# Searching crystals that contain indium for a target maximum zone-centre phonon frequency without LO shift

Which of 11 crystals that contain indium has a maximum zone-centre phonon frequency without LO shift of 1076.10 cm⁻¹, within 20.00 cm⁻¹? The maximum zone-centre phonon frequency without LO shift is calculated with MACE-MPA-0 in MACE 0.3.16 for one candidate at a time. Earlier calculations provide the volume per atom for all candidates. These values are collected below.

| candidate | structure | volume per atom (Å³) |
|---|---|---|
| Sc3Zn2InO8 | Cm | 12.9 |
| Al3In2As4N | Cm | 22.6 |
| In2AsN | P-4m2 | 21.8 |
| YGa2In3N6 | P3m1 | 12.3 |
| Ga2In5As7 | R3m | 28.1 |
| Nb6InPb | Pm-3 | 19.2 |
| Sc6InN7 | C2/m | 11.7 |
| GaIn2Sb3 | Imm2 | 33.9 |
| ScAlInN3 | P3m1 | 11.0 |
| InCuO | Cmme | 17.7 |
| GaInB2N4 | Pm | 10.9 |

For crystals that contain indium, earlier results indicate that the volume per atom and the maximum zone-centre phonon frequency without LO shift mostly move in opposite directions: a larger volume per atom tends to accompany a smaller value of maximum zone-centre phonon frequency without LO shift. The choice of candidates follows this.

The calculation for InCuO, taken first, yields 611.92 cm⁻¹. Because the result is too low, GaInB2N4 is calculated next. Its volume per atom of 10.9 Å³ is smaller, and it yields 1065.06 cm⁻¹. With this result the search for a crystal matching 1076.10 cm⁻¹ is complete.